The question: which of 10 crystals that contain scandium has a maximum zone-centre phonon frequency without LO shift of 591.86 cm⁻¹, within 20.00 cm⁻¹? The maximum zone-centre phonon frequency without LO shift is calculated with PBEsol in VASP, one candidate at a time.

Earlier calculations give the volume per atom of each candidate. The table lists these values.

```
candidate,structure,volume per atom (Å³)
YSc2N3,P-3m1,12.2
Sc2TaNbO8,P2,11.6
ScIn3O6,Cm,12.9
ScGaCuC2,P-4m2,13.0
Li2Sc,I4/mmm,19.9
LuScSi2O7,C2,11.9
ScZn2Ni,Heusler,14.2
ScGaCu2S4,I-42m,19.3
Sc3PbB,Pm-3m,19.9
CsScSe2,R-3m,28.2
```

We know something from earlier results. In crystals that contain scandium, the maximum zone-centre phonon frequency without LO shift is mostly lower when the volume per atom is larger. The search uses this. We calculate ScIn3O6 first. Its maximum zone-centre phonon frequency without LO shift is 637.04 cm⁻¹. We are above the target. We pick a crystal with a larger volume per atom. That is ScZn2Ni, with 14.2 Å³, and it gives 287.78 cm⁻¹. The linear estimate from the last two results is a volume per atom of about 13.1 Å³. Among the remaining candidates, ScGaCuC2 is nearest, with 13.0 Å³. The result is 526.19 cm⁻¹. The search ends here without a match. From the results so far and the rule that guided the search, the wanted crystal should have a volume per atom between 12.9 Å³ and 13.0 Å³. None of the untried candidates has a volume per atom in that range. The closest result was that of ScIn3O6, at 637.04 cm⁻¹.